Biaxial strain in the (010) plane and the in-plane stress of TiTa2VC4 (Pmmm)

The runs below seek the biaxial strain in the (010) plane at which TiTa2VC4 (Pmmm) has an in-plane stress of -6.63 GPa, within 1.00 GPa. All of them were carried out with PBEsol in GPAW 26.7.0. The settings available for runs are -1.6, -0.8, +0.8 and +1.6 %, and each run uses exactly one of them.

Starting at +0.8 %, the value obtained is 6.09 GPa. The result up to here was too high. Given that more stretching needs more tensile stress, the appropriate next setting was -0.8 %, and it gave -6.68 GPa. This meets the target of -6.63 GPa within the tolerance, and the search stopped after two runs in total. An interpolation between the runs places the setting for exactly -6.63 GPa at about -0.794 %.